**The surface energy of films with (0001) faces and the selection of a candidate**

Which of 10 films with (0001) faces has a surface energy of 0.401 J/m², within 0.050 J/m², is settled here by calculating the candidates one after another with CHGNet 0.3.0 in the chgnet package. From earlier calculations, the mean nearest-neighbour distance is available for every candidate. These values appear in the table that follows.

| candidate | crystal structure | film | mean nearest-neighbour distance (Å) |
|---|---|---|---|
| Cs(0001) | hcp | 4.4 Å | 5.5217 |
| Ti(0001) | hcp | 4.6 Å | 2.7691 |
| Si3N4(0001) | P6_3/m | 4.4 Å | 1.6772 |
| Fe2O3(0001) | R-3c | 8.8 Å | 1.9397 |
| La(0001) | P6_3/mmc | 15.2 Å | 3.6783 |
| Mg2Au3(0001) | P-3m1 | 11.2 Å | 2.7433 |
| TaGe2(0001) | P6_222 | 6.8 Å | 2.6946 |
| Mn3Sn(0001) | P6_3/mmc | 6.5 Å | 2.6914 |
| Mn3Ir(0001) | P6_3/mmc | 8.0 Å | 2.4713 |
| Al(0001) | P6_3/mmc | 6.9 Å | 2.8378 |

For films with (0001) faces, earlier results indicate that a larger mean nearest-neighbour distance usually comes with a lower surface energy. The search uses this as a guide.

For Si3N4(0001), the first candidate, the surface energy comes out as 2.264 J/m². The result is too high, so the next candidate should have a larger mean nearest-neighbour distance: Cs(0001), at 5.5217 Å, which gives 0.011 J/m². Too low a result points to a smaller mean nearest-neighbour distance, and La(0001), at 3.6783 Å, is calculated next, yielding 0.450 J/m². The tolerance is satisfied, which identifies this crystal as the one the search was looking for.